A minimum direct gap of 3.180 eV, to within 0.100 eV, is sought among 12 crystals of four elements. Each candidate in turn is calculated with G0W0@PBEsol in VASP 6.6.1. All crystal structures were relaxed beforehand with r2SCAN.

Each candidate is listed below together with its mean atomic mass, which is already known.

| candidate | mean atomic mass (u) |
|---|---|
| Al4Bi2SbAs (P-42m) | 90.32 |
| K2TaNbO6 (P4/mmm) | 44.80 |
| CaTiSO2 (P4/mmm) | 30.40 |
| AlGaIn2As4 (Cm) | 78.25 |
| HfTiPb2O6 (I4mm) | 73.68 |
| AlInBAs3 (Cm) | 62.90 |
| YScInN3 (I4mm) | 48.45 |
| BaSrTi2O6 (Cm) | 41.67 |
| K2TaNbO6 (Fm-3m) | 44.80 |
| NaAgH2S2 (Pm) | 32.83 |
| CdGe2SnO7 (C2) | 44.40 |
| ZrSi3Ge2N8 (Cc) | 30.91 |

Earlier results for crystals of four elements show that those with a higher mean atomic mass mostly have a smaller minimum direct gap. This trend, which holds for crystals of four elements, guides the choice of candidates.

For CdGe2SnO7, the first candidate, the minimum direct gap comes out at 3.884 eV. This is too high, so the next candidate has a higher mean atomic mass: AlInBAs3, with 62.90 u. It gives 1.097 eV. A straight line through the last two results puts the target at a mean atomic mass of about 49.07 u. Of the candidates left, YScInN3 comes closest (48.45 u), and it gives 1.495 eV. That falls short, so the next candidate is K2TaNbO6 (P4/mmm), with a lower mean atomic mass of 44.80 u. The calculation gives 3.146 eV. The crystal sought has therefore been found, after four runs.